Calculations with PBEsol, performed in VASP 6.6.1, are used to determine the biaxial strain in the (11-20) plane at which MgO (wurtzite) attains an in-plane stress of 5.0 GPa, within 0.4 GPa. Results may be obtained at -3, -1.5, +1.5 and +3 %, but not at intermediate or other settings.

The initial run is made at −1.5 % and gives −1.9 GPa. At this stage the result was too low. It is known that more stretching needs more tensile stress. Accordingly, the search moved to +1.5 %, where the calculated value was 2.4 GPa. The straight line through the two most recent points crosses the target at about +3.3 %. A run at +3 %, the nearest available setting, gives 5.1 GPa. As this is within the tolerance of the target value, no further runs were made. The search required three runs.

A complete list of the runs, in the order in which they were made, is given in the table below.

| strain (%) | in-plane stress (GPa) |
|---|---|
| −1.5 | −1.9 |
| 1.5 | 2.4 |
| 3 | 5.1 |